Using PET-OMat-S in UPET, the biaxial strain in the (001) plane is varied until the volume per atom of CaSe (rock salt) lies within 0.06 Å³ of 26.60 Å³. Runs are possible at -1, 0, +1 and +2 % only, so the answer has to be one of these settings.

A first run is made at -1 % and gives 26.13 Å³.

It is known that stretching a crystal usually gives it more volume. With the current value too low, this points to +1 %, and the result there is 27.00 Å³.

The last two runs, joined by a straight line, point to about +0.1 %. The run is made at 0 %, the nearest available setting, with a result of 26.57 Å³.

Here the target of 26.60 Å³ is met within the tolerance, after three runs in total.